## Selecting a crystal by its minimum direct gap from among films that contain lead

Among 9 films that contain lead, one is sought with a minimum direct gap of 2.493 eV, within 0.080 eV. Since each minimum direct gap must be calculated with PBEsol in the unnamed plane-wave code, the candidates are taken one by one.

Earlier calculations give the mean nearest-neighbour distance for each candidate, as shown below.

```
candidate,crystal structure,film,mean nearest-neighbour distance (Å)
MgPbSe2(110),–,"9 Å, Mg at the surface",2.684
GePbSe2(110),–,"9 Å, Ge at the surface",2.733
PbSO3(010),P2_1/m,5.3 Å,1.706
Pb7Se2S5(010),C2/m,8.5 Å,2.739
SnPb2Se3(11-20),P-3m1,8.5 Å,2.806
PbSbS2Br(100),C2/m,6.8 Å,2.627
Pb5Te2Se2S(010),R3m,4.4 Å,2.820
WPbS4(001),I4_1/a,7.8 Å,2.301
Pb2TeSe(001),C2/m,14.5 Å,2.980
```

In earlier results for films that contain lead, the mean nearest-neighbour distance and the minimum direct gap mostly move in opposite directions: a larger mean nearest-neighbour distance goes with a smaller minimum direct gap. This is used to select the next candidate.

For Pb2TeSe(001), taken first, the result is 0.503 eV. Since the value lies below the target, WPbS4(001) follows, with its smaller mean nearest-neighbour distance of 2.301 Å. It yields 0.932 eV. Too low. We move to a smaller mean nearest-neighbour distance and take PbSO3(010), whose mean nearest-neighbour distance is 1.706 Å. The result is 3.384 eV. In total, three runs were carried out. Their results, like the rule used to choose candidates, indicate that the wanted crystal should have a mean nearest-neighbour distance between 1.706 Å and 2.301 Å. Since no untried candidate lies within these bounds, the search stops at this point. The nearest value obtained was 3.384 eV, for PbSO3(010).